To find the pressure at which the lattice parameter a of ScNbO4 (P-4m2) is 3.468 Å, within 0.004 Å, I ran a series of calculations with PBE in Quantum ESPRESSO. Runs are possible only at 0, 5, 10, 15 and 20 GPa, so that is the set of settings to choose from.

To begin with I tried 0 GPa, which gave 3.515 Å. The value so far was too high, and since pressure usually shortens the lattice parameters, the next setting had to lie on the side that corrects this. I chose 5 GPa, which gave 3.492 Å. The last two runs, joined by a straight line, point to about 10.2 GPa. I ran the nearest setting available, 10 GPa, which came out at 3.471 Å. Since this lies within the tolerance, the search was complete after three runs.